We look for the biaxial strain in the (0001) plane that gives Al5GaN6 (P31m) a band gap of 3.86 eV, within 0.02 eV. Each run is a PBEsol calculation in VASP. Runs were possible at a fixed set of settings only. These were -0.8, 0, +0.8 and +1.6 %.

At +1.6 %, the calculation gives 3.41 eV.

The first run sat at one end of the range of settings, and its value was too low. That leaves only settings on one side. The next run uses 0 %. It gives 3.72 eV.

Fitting a straight line to the last two runs gives about -0.72 %. So the next run is at -0.8 %. It gives 3.87 eV.

This is close enough to the target of 3.86 eV. The search stops after three runs.

The table below lists every run described above, in the order they were made.

\begin{tabular}{lr}
\hline
strain (\%) & band gap (eV) \\
\hline
1.6 & 3.41 \\
0 & 3.72 \\
-0.8 & 3.87 \\
\hline
\end{tabular}